## Finding the biaxial strain in its plane at which CdI2 (single layer) reaches a given maximum zone-centre phonon frequency without LO shift

At which biaxial strain in its plane does CdI2 (single layer) have a maximum zone-centre phonon frequency without LO shift of 143.43 cm⁻¹, within 0.40 cm⁻¹? The calculations below, done with PBEsol in ABINIT, answer this. Runs are possible only at 0, +0.75, +1.5 and +2.25 %.

The first setting is 0 %. The result is 146.37 cm⁻¹. With the first run at the limit of the range giving a value that was too high, every remaining setting lies on one side of it. Next in line was +1.5 %, which gave 140.93 cm⁻¹. The linear estimate from the last two runs is about +0.81 %. The closest setting available is +0.75 %, giving 143.52 cm⁻¹. That is close enough to 143.43 cm⁻¹, so no further runs are needed.